NbFePb2O6 (P4/mmm): setting the mean nearest-neighbour distance by biaxial strain in the (001) plane

This section looks for the biaxial strain in the (001) plane that brings the mean nearest-neighbour distance of NbFePb2O6 (P4/mmm) to 2.1303 Å within 0.0020 Å. Each run is a PBE calculation in VASP 6.6.1. Calculations are limited to this set: -2.4, -1.2, 0, +1.2 and +2.4 %.

Starting at +2.4 %, we obtain 2.1463 Å. It helps to remember that stretching a crystal usually moves its atoms apart. Our value is too high, so 0 % is the next setting on the right side, and it gives 2.1307 Å. That falls within the tolerance, so the search is finished.